The question was which of 11 point defects in crystals that contain aluminium has a maximum gap near the Fermi level of 2.54 eV, within 0.10 eV. We calculated the maximum gap near the Fermi level for one candidate at a time with r2SCAN in the unnamed plane-wave code.

From earlier calculations we had the following values of distance to the site's neighbours for the candidates.

| candidate | crystal structure | defect | mean distance to neighbours (Å) |
|---|---|---|---|
| Al3Ga2Sb5 | C2 | Si-doped, cell of 30 atoms | 2.642 |
| AlGa7N8 | P3m1 | 3.57% Mg | 2.026 |
| AlGa2N3 | Imm2 | 10% Sn | 2.103 |
| Al3Ga2InTe6 | – | Zn-doped, sheet, cell of 36 atoms | 2.603 |
| AlN | zinc blende | C-doped, cell of 54 atoms | 1.947 |
| Al4Ga4As5P3 | Pm | Cd-doped, cell of 32 atoms | 2.554 |
| LuScAl2O6 | P-3m1 | N-doped, cell of 30 atoms | 1.869 |
| ScAlGaInO6 | R3 | Mg-doped, cell of 40 atoms | 2.116 |
| ZnAlGaO4 | Imma | Sb-doped, cell of 28 atoms | 2.194 |
| Al3Sb2As | P3m1 | 12.5% Te | 2.768 |
| Al5In2As4P3 | R3m | Te-doped, cell of 42 atoms | 2.728 |

The choice followed earlier results for point defects in crystals that contain aluminium, in which a larger distance to the site's neighbours was mostly accompanied by a smaller maximum gap near the Fermi level.

The search began with Zn-doped Al3Ga2InTe6. Its maximum gap near the Fermi level was 1.40 eV.

The result fell short of the target, so we went to Sb-doped ZnAlGaO4, whose distance to the site's neighbours of 2.194 Å is smaller. It gave 1.13 eV.

The result of Sb-doped ZnAlGaO4 moved away from the target despite its distance to the site's neighbours, so the rule of thumb did not hold here. We continued. Since the result was too low, we chose N-doped LuScAl2O6, with a smaller distance to the site's neighbours (1.869 Å). Its result was 3.91 eV.

The last two results, on a straight line, pointed to a distance to the site's neighbours of about 2.029 Å. Among those left, AlGa7N8 with 3.57% Mg (2.026 Å) was nearest. Its result was 2.48 eV.

With 2.48 eV, AlGa7N8 with 3.57% Mg met the target of 2.54 eV. The search took four runs.